## A search among crystals that contain niobium for a crystal with a given formation energy

This search looks among 14 crystals that contain niobium for one whose formation energy is -0.3853 eV/atom within 0.0700 eV/atom, calculating candidates one by one with LDA in SIESTA 5.4.2. Earlier calculations provide the volume per atom for every candidate, as summarised below.

| candidate | structure | volume per atom (Å³) |
|---|---|---|
| NbBiSe4 | P-6m2 | 23.757 |
| NbReTeS3 | P3m1 | 18.585 |
| TaNbGe2 | P4/mmm | 17.351 |
| ZrNb2CN2 | P3m1 | 11.049 |
| HfNbC2 | P4/mmm | 11.386 |
| NbSn3Se4S4 | Pm | 23.572 |
| Nb2WMo2 | C2/m | 15.952 |
| NbSbCl | R3m | 22.084 |
| TaNbW2TeSe7 | Cm | 20.617 |
| HfNbCN | R3m | 11.131 |
| NbRhIr2O8 | Imm2 | 10.596 |
| ZrTaNbN3 | C2/c | 10.807 |
| TaNbH2S6 | R3 | 15.535 |
| Sr2NbRuO6 | P4/mbm | 12.129 |

Since earlier results for crystals that contain niobium show a larger volume per atom mostly accompanying a higher formation energy, the search among them relied on this tendency.

Starting with TaNbW2TeSe7, the calculated formation energy is -0.6422 eV/atom. With the result too low, the search moves to NbSbCl, whose volume per atom of 22.084 Å³ is larger, and obtains -0.7597 eV/atom. The result for NbSbCl moved away from the target, against the rule of thumb, so the volume per atom is not all that counts. The search continues. To raise the result, we choose a crystal with a larger volume per atom, NbBiSe4 at 23.757 Å³, which gives -0.3687 eV/atom. That places it within the tolerance, and the search concludes after three runs.